## Picking a crystal with a given maximum atomic spin moment from crystals that contain platinum

Goal: among 13 crystals that contain platinum, find one whose maximum atomic spin moment is 1.1 μB, allowing 0.1 μB either way. We run WC in GPAW 26.7.0 for one candidate at a time. The structures used here come from an earlier relaxation with PBEsol. For each candidate, the density of states near the Fermi level is already known from earlier calculations:

\begin{tabular}{lr}
\hline
candidate & DOS within 0.2 eV of the Fermi level (states/eV per atom) \\
\hline
Co4PdPt2Ir (P2/m) & 1.12 \\
Fe2PdPt (Pmmm) & 0.64 \\
AlCo2Pt (Pmmm) & 1.15 \\
Fe2Co3Pt (P-3m1) & 0.93 \\
Co3NiPtRu5 (P4mm) & 1.29 \\
MnFeNiPt (Pmmm) & 1.11 \\
Co4PdPt2Rh (P2/m) & 1.11 \\
Co3PtRu2Si3 (Amm2) & 0.99 \\
Fe3Ni2Pt (Cmmm) & 0.63 \\
Co8Pt (I4/mmm) & 1.08 \\
Fe2Ni5Pt (Cmmm) & 0.77 \\
FePd2Pt (Heusler) & 0.82 \\
Fe2NiPt (Pmmm) & 0.63 \\
\hline
\end{tabular}

To choose among the candidates, we lean on earlier results for crystals that contain platinum. In those, a higher density of states near the Fermi level mostly came with a smaller maximum atomic spin moment.

First up is Co8Pt, with a maximum atomic spin moment of 1.7 μB.

To bring the value down, we choose a crystal with a higher density of states near the Fermi level, namely Co3NiPtRu5 (1.29 states/eV per atom). The result is 0.8 μB.

Drawing a straight line through the last two points, the target should be near a density of states near the Fermi level of 1.22 states/eV per atom. We take AlCo2Pt (1.15 states/eV per atom), the nearest one left, and get 1.1 μB.

This is close enough to the target of 1.1 μB, so the search ends with this crystal after three runs.